The question for Ge (diamond) is this: at which volume per atom does its pressure come to -4.5 GPa, within 0.3 GPa? Calculations with RPBE+D3(BJ) in the unnamed plane-wave code will tell us. Here the choice is limited: a run can be performed at 21.281, 22.639, 23.092 and 23.545 Å³, and at no other setting.

The first run, at 23.545 Å³, gives -6.0 GPa.

To correct a value that is too low, we use the fact that a smaller volume means a higher pressure. It points to 22.639 Å³ as the next setting, for which we find -4.3 GPa. That falls within the tolerance, so no further runs are needed, and the search is complete after two runs.